## Which of the crystals of space group C222 has the wanted band gap

The task is to find, among 13 crystals of space group C222, a crystal with a band gap of 3.6 eV, within 0.2 eV. We calculate the band gap for one candidate after another, with HSE06 in VASP 6.6.1. Before these calculations, the structures were relaxed with a different method, PBE.

The following table shows the mean atomic mass for all candidates, taken as known.

| candidate | mean atomic mass (u) |
|---|---|
| Ge2CO6 | 28.1 |
| In3AsP2 | 80.2 |
| ZrSi2O6 | 27.0 |
| GaAlAs2 | 61.6 |
| ZrHf2TiO8 | 52.0 |
| TiSn3O8 | 44.3 |
| RbKMg4As2S2 | 43.6 |
| Hf2GeO6 | 58.4 |
| Sn2CO6 | 38.4 |
| ZrGe3O8 | 36.4 |
| Hf3TiO8 | 59.3 |
| Si2CO6 | 18.2 |
| Ti2GeO6 | 29.4 |

In earlier results for crystals of space group C222, crystals whose mean atomic mass is higher mostly have a band gap that is smaller. This gives us a reasonable order in which to try the candidates. Our starting candidate is ZrSi2O6. Its band gap turns out to be 6.7 eV. Since the value is too high, the next candidate should have a higher mean atomic mass. We take Hf2GeO6, with 58.4 u, which gives 5.9 eV. The result is above the target. We therefore choose a candidate with a higher mean atomic mass, namely In3AsP2 at 80.2 u, and obtain 0.9 eV. A linear estimate gives a mean atomic mass of about 68.4 u. Among the remaining candidates, GaAlAs2 comes closest at 61.6 u. It gives 1.7 eV. Since the value is too low, the next candidate should have a lower mean atomic mass. We take Hf3TiO8, with 59.3 u, which gives 4.6 eV. At this point the search has found no crystal that fits. The wanted mean atomic mass should lie between 59.3 u and 61.6 u, as the results and the guiding rule indicate, and no candidate left to try lies in that range. Across five runs, the closest value was 4.6 eV, for Hf3TiO8.